Here is how I found the biaxial strain in the (0001) plane at which K2RuBr3Cl3 (R3m) has a mean nearest-neighbour distance of 2.671 Å, to within 0.001 Å. All runs were done with PET-OMat-S in UPET. I should add that I can only run the calculations at 0, +1, +2 and +3 % and at nothing in between.

At 0 %, the first calculation came out at 2.674 Å.

Because the run at the end of the range already gave too high a value, the remaining candidates all lay on one side of it. Of those, +2 % was next, and it gave 2.667 Å.

On a straight line through the previous two points the target falls at about +0.9 %. Taking the nearest setting, +1 %, gave 2.671 Å.

Since this lies within the tolerance, the search was complete after three runs.